Using VASP at the PBEsol level, we search for the biaxial strain in the (10-10) plane at which ZnSnO3 (R-3) attains a volume per atom of 11.39 Å³, to within 0.01 Å³. No settings other than -0.5, 0, +0.5 and +1 % were included in the calculations.

An initial run at +1 % yields 11.58 Å³. The present value is too high. Because stretching a crystal usually gives it more volume, the appropriate next setting is 0 %, and this yields 11.45 Å³. From a linear estimate through the last two points, the target should lie at roughly -0.46 %. At -0.5 %, the closest available setting, we obtain 11.39 Å³. Agreement with 11.39 Å³ is thus achieved within the tolerance, concluding the search after three runs.